# Finding the biaxial strain in the (0001) plane at which LiAlO2 (R-3m) has the desired minimum direct gap

Calculations with PBE, run in VASP, are used to find the biaxial strain in the (0001) plane that gives LiAlO2 (R-3m) a minimum direct gap of 6.20 eV within 0.05 eV. Calculations are possible at -1, 0, +1 and +2 % and at no other settings.

At 0 %, the first calculation yields 6.30 eV.

Since the result lies above the target and the direction is not yet known, a second run is made at +1 %, giving 6.05 eV.

Neither 0 % nor +1 % gives a result within the tolerance, although the target of 6.20 eV lies between them and no setting exists between the two. Of these, 0 % is closer, with 6.30 eV. By a straight line between the two results, the target would be reached at about +0.4 %.